The aim is to find, among 11 crystals that contain silver, a crystal whose formation energy is −0.211 eV/atom within 0.050 eV/atom. We use PBEsol in VASP and calculate one candidate at a time. Below, each candidate is shown with its mean atomic mass, which is known beforehand.

```
candidate          mean atomic mass (u)
InAg2BSe4 (I-4)                    82.2
Li2Ag3Au3 (P-6m2)                 116.0
MgAg2SiSe4 (I-4)                   73.0
Ta6AgAu (Pm-3)                    173.8
Na3AgH4O4 (Cm)                     20.4
Ag3Au (P-6m2)                     130.1
NbAg5Sn2 (Pmm2)                   108.7
TiNi2Ag (Heusler)                  68.3
Co2Cu3AgSn2 (R3m)                  81.7
NiAgSn (I4/mmm)                    95.1
GaAgO2 (I-42d)                     52.4
```

Among crystals that contain silver, a higher mean atomic mass has in earlier results mostly gone with a higher formation energy, and we use this to pick the next candidate.

1. For MgAg2SiSe4, the first candidate, the formation energy is −0.485 eV/atom.
2. That falls short. A crystal with a higher mean atomic mass is next, namely NiAgSn at 95.1 u, giving −0.058 eV/atom.
3. A straight line through the last two results puts the target at a mean atomic mass of about 87.2 u. Of the crystals left, InAg2BSe4 comes nearest, at 82.2 u, and gives −0.212 eV/atom.

This crystal is the one we were looking for.